### The biaxial strain in the (001) plane at which TiN (rock salt) reaches the wanted density

To find the biaxial strain in the (001) plane that gives TiN (rock salt) a density of 5.415 g/cm³ (within 0.010 g/cm³), I ran LAMMPS 22 Jul 2025 with MEAM at several settings. Keep in mind that the settings are limited to -1.5, -0.75, 0, +0.75 and +1.5 %.

I began with a run at -1.5 %. It came out at 5.471 g/cm³. The value so far is too high. We know that stretching a crystal usually lowers its density. So I tried -0.75 % next. It gives 5.409 g/cm³. This lies within the tolerance of the target. The search took two runs.